Selection among crystals that contain lead by shear modulus

One of 11 crystals that contain lead is to be identified whose shear modulus comes to 58 GPa, within 2 GPa. The candidates are calculated in turn with SevenNet-0 in SevenNet 0.13.0.

The following table lists the candidates together with their formation energy, taken from earlier calculations.

| candidate | structure | formation energy (eV/atom) |
|---|---|---|
| ZrNbPb2O6 | P4/mmm | -2.182 |
| CdSn2Pb3Te6 | Cmmm | -0.374 |
| TiTaPb2O6 | P4/mmm | -2.243 |
| ZrTiPb2O6 | P4/mmm | -2.352 |
| BaSrPb2O6 | Cmmm | -1.727 |
| Ca2SnPbO6 | P4/mmm | -1.790 |
| Mn4Co8PbSb3 | Pm-3m | -0.029 |
| Cd3PbTe4 | R3m | -0.445 |
| Ti3Pb2S2 | R-3m | -0.666 |
| MgPbB4C4 | P2/m | -0.021 |
| SiSnPb2O6 | R-3 | -1.645 |

The selection relies on a trend found earlier for crystals that contain lead: a higher formation energy mostly accompanies a lower shear modulus.

The first candidate is BaSrPb2O6, whose shear modulus comes out as 50 GPa.

The value lies below the target. Choosing a lower formation energy, the next candidate is ZrNbPb2O6 at -2.182 eV/atom, giving 58 GPa.

Since this crystal matches the target of 58 GPa, the search concludes with it.